The question is which of 8 films that contain iodine reaches a minimum direct gap of 4.490 eV, give or take 0.100 eV. Each candidate gets its own r2SCAN calculation in VASP 6.6.1. The table below collects the mean nearest-neighbour distance of the candidates, as found in earlier calculations.

```json
[
  {"candidate": "BiSI(010)", "crystal structure": "Pnma", "film": "8.4 Å", "mean nearest-neighbour distance (Å)": 2.6822},
  {"candidate": "RbI(001)", "crystal structure": "–", "film": "8 Å, Rb at the surface", "mean nearest-neighbour distance (Å)": 3.6300},
  {"candidate": "RbKIBr(110)", "crystal structure": "P4/mmm", "film": "3.5 Å", "mean nearest-neighbour distance (Å)": 3.4988},
  {"candidate": "CsBaI3(010)", "crystal structure": "Pnma", "film": "7.9 Å", "mean nearest-neighbour distance (Å)": 3.4646},
  {"candidate": "Cs2PtI6(111)", "crystal structure": "Fm-3m", "film": "19.5 Å", "mean nearest-neighbour distance (Å)": 2.9993},
  {"candidate": "KI(001)", "crystal structure": "–", "film": "8 Å, K at the surface", "mean nearest-neighbour distance (Å)": 3.4440},
  {"candidate": "Cs2IBr(110)", "crystal structure": "P4/mmm", "film": "12.4 Å", "mean nearest-neighbour distance (Å)": 3.7598},
  {"candidate": "Au4IN(100)", "crystal structure": "I-4m2", "film": "7.2 Å", "mean nearest-neighbour distance (Å)": 2.1737}
]
```

For films that contain iodine, a larger mean nearest-neighbour distance has mostly gone with a larger minimum direct gap in earlier results, so that's a useful guide here. We begin with Au4IN(100) and get a minimum direct gap of 1.368 eV. Since the result is below the target, we pick KI(001) with its larger mean nearest-neighbour distance of 3.4440 Å. That gives 4.458 eV. This crystal fits, and the search ends after two runs.